## Crystals of 5 elements screened for a target density

This entry records the search for a crystal, among 12 crystals of 5 elements, with a density of 4.9 g/cm³, within 0.2 g/cm³. The density is calculated with PBEsol in VASP 6.6.1, one candidate at a time. The following table lists the candidates together with their mean atomic mass, which is already known.

```
candidate	mean atomic mass (u)
Ba2SrCaNb2O9 (P-3m1)	48.8
BaZrHfPbO6 (I-4)	71.0
Cd4Hg4Te3Se4S (R3m)	123.9
SrCaZrVO6 (Pmmm)	36.6
Sn5PbTeSe2S3 (Cm)	98.5
Sr3Ga3SiGe2H3 (R3)	54.0
Zr3Hf2SiCN3 (Imm2)	71.3
Ca2Si2AsP2Br3 (Cm)	51.3
Mg4GaInAg2S8 (Amm2)	47.1
BaSrTiMnO6 (Pmmm)	42.4
Y2Fe2Ni6CuPt (P-6m2)	75.0
GaCuHg2Se3S (Cm)	100.4
```

Among crystals of 5 elements, earlier results indicate that a higher mean atomic mass mostly goes with a higher density. The choice of candidates follows this trend.

Calculated first, Y2Fe2Ni6CuPt gives a density of 9.0 g/cm³.

With the value too high, SrCaZrVO6 is chosen next for its lower mean atomic mass of 36.6 u. The calculation returns 4.9 g/cm³.

This lies within the tolerance around the target of 4.9 g/cm³, so this crystal is the one sought. The search required two runs.